### Finding the pressure at which Ti4Co7Ge6 (Im-3m) reaches a target volume per atom

At which pressure does the volume per atom of Ti4Co7Ge6 (Im-3m) reach 12.782 Å³, within 0.020 Å³? This section answers the question with PBE calculations in the unnamed code. Calculations are available only at 0, 1.5, 3, 4.5 and 6 GPa.

A first calculation at 0 GPa yields 13.208 Å³. It is known that pressure lowers the volume per atom. Given a result that is too high, the search continued with 1.5 GPa, which gave 13.097 Å³. From a linear estimate through the last two points, the target lies at about 5.8 GPa. The next run therefore uses 6 GPa and gives 12.792 Å³. This lies within the tolerance, and the search ends after three runs.

The following table summarises every run discussed above, listed in the order of execution.

| pressure (GPa) | volume per atom (Å³) |
|---|---|
| 0 | 13.208 |
| 1.5 | 13.097 |
| 6 | 12.792 |